### KBiO2 (R-3m): choosing the pressure to reach a given volume per atom

I searched for the pressure at which the calculated volume per atom of KBiO2 (R-3m) equals 16.40 Å³ within 0.08 Å³. All runs used r2SCAN+D3(BJ) in VASP 6.6.1. Only a fixed set of settings could be run, namely 0, 2.5, 5 and 7.5 GPa.

I began at 0 GPa, which gave 17.14 Å³. The last result was too high, and because pressure lowers the volume per atom, the following run used 5 GPa. It returned 16.23 Å³.

The results at 0 GPa and 5 GPa enclose the target. A run at 2.5 GPa, between them, gave 16.65 Å³. The search ended without a match. The target of 16.40 Å³ falls between the results for the neighbouring settings 2.5 GPa and 5 GPa, but both lie outside the tolerance. I report 5 GPa as the closest, at 16.23 Å³, and linear interpolation places the target near 4.0 GPa.